We want the pressure that brings the density of ScRu (CsCl type) to 7.61 g/cm³, allowing 0.02 g/cm³ either way. Calculations with SevenNet-0 in SevenNet settle this. The settings we can compute are limited to 0, 2, 4, 6 and 8 GPa.

The starting point is 0 GPa, with a result of 7.31 g/cm³.
With the value too low at this point, the physics helps: pressure raises the density. Following that, the next setting is 2 GPa, which gave 7.41 g/cm³.
A straight line through the last two runs reaches the target at about 6.0 GPa. The nearest available setting is 6 GPa, which gives 7.60 g/cm³.
That falls within the tolerance, which finishes the search after three runs.

The table below lists every run from this section in the order it was carried out.

\begin{tabular}{lr}
\hline
pressure (GPa) & density (g/cm³) \\
\hline
0 & 7.31 \\
2 & 7.41 \\
6 & 7.60 \\
\hline
\end{tabular}